**Bulk modulus among crystals of four elements**

Which of 13 crystals of four elements has a bulk modulus of 24.07 GPa, within a tolerance of 6.00 GPa? To answer this, the bulk modulus is computed for each candidate in turn with PBE in VASP. The table below lists the mean nearest-neighbour distance of every candidate, taken from earlier calculations.

| candidate | structure | mean nearest-neighbour distance (Å) |
|---|---|---|
| Ta2NbCN2 | Amm2 | 2.117 |
| Zr2GeSnO8 | I-42m | 1.965 |
| ScCuSeO | Pmm2 | 2.154 |
| YSc2InN4 | P4mm | 2.247 |
| NaLiBi2O6 | R3 | 2.119 |
| ZrHfCd2O6 | R3 | 2.124 |
| Al6SbAs2P3 | C2 | 2.438 |
| Sn2Pb2SeS3 | P4/mmm | 2.991 |
| Hf2Sn2PI | P4mm | 2.880 |
| KNaLi2Se2 | P4mm | 2.810 |
| MgZnCd2Te4 | Cm | 2.762 |
| Zr2SiSnO8 | I-4m2 | 1.857 |
| Mg4NbAlO8 | I-4 | 1.863 |

In crystals of four elements, a larger mean nearest-neighbour distance has usually been associated with a lower bulk modulus. This observation, limited to crystals of four elements, guides the order in which candidates are examined.

The search begins with Zr2GeSnO8, for which the calculation gives 186.96 GPa. The value lies above the target. The next candidate is therefore KNaLi2Se2, with a larger mean nearest-neighbour distance of 2.810 Å, and its calculation yields 23.84 GPa. This crystal is therefore the one sought, and the search concludes.